The question here is which of 10 films with (110) faces has an ionisation energy of 6.3 eV, within 0.1 eV. We calculate the ionisation energy one candidate at a time, with r2SCAN in VASP 6.6.1. The geometries going into these calculations come from a prior relaxation with PBE.

Each candidate's band gap is known from previous calculations and is listed below.

| candidate | crystal structure | film | band gap (eV) |
|---|---|---|---|
| InAgS2(110) | I-42d | 6.3 Å | 1.8 |
| InBi(110) | – | 10 Å, Bi at the surface | 0.3 |
| NaAgSe(110) | – | 10 Å, Ag at the surface | 0.9 |
| ZnS(110) | zinc blende | 9.6 Å | 2.8 |
| KBH4(110) | F-43m | 4.7 Å | 6.3 |
| LiGaO2(110) | P4/mmm | 8.5 Å | 1.3 |
| PbTe(110) | rock salt | 18.6 Å | 1.1 |
| Si7Te2S12(110) | – | 14 Å, Te at the surface | 1.9 |
| TiNiSi(110) | half-Heusler | 7.9 Å | 0.2 |
| Mg2As2O7(110) | C2/m | 5.2 Å | 3.8 |

For films with (110) faces, earlier calculations suggest that band gap and ionisation energy tend to rise together. The choice of the next candidate follows this trend.

The first candidate is LiGaO2(110), and its ionisation energy comes out at 6.0 eV. Too low, so we pick a candidate with a larger band gap. InAgS2(110) has 1.8 eV and gives 6.1 eV. Going by a straight line through the last two points, the target should sit at a band gap of about 2.8 eV. The best match still available is ZnS(110), with 2.8 eV. Its result is 6.3 eV. ZnS(110) comes out at 6.3 eV, close enough to 6.3 eV. That completes the search in three runs.